Minimum direct gap of HfO2 (single layer) as a function of biaxial strain in its plane

The question is which biaxial strain in its plane brings the minimum direct gap of HfO2 (single layer) to 4.997 eV, within 0.005 eV. It is answered with PBE in GPAW 26.7.0. The data set covers -1.2, 0, +1.2 and +2.4 % and no other settings.

The first run, at 0 %, gives 5.027 eV. This is above the target, and the direction is not yet known. The next run is at +2.4 % and gives 4.953 eV.

A straight line through the last two runs reaches the target at about +1.0 %. The nearest available setting is +1.2 %. It gives 4.997 eV. This matches the target of 4.997 eV within the tolerance. The search stops after three runs.

Below is the full list of runs, in the order they were made.

| strain (%) | minimum direct gap (eV) |
|---|---|
| 0 | 5.027 |
| 2.4 | 4.953 |
| 1.2 | 4.997 |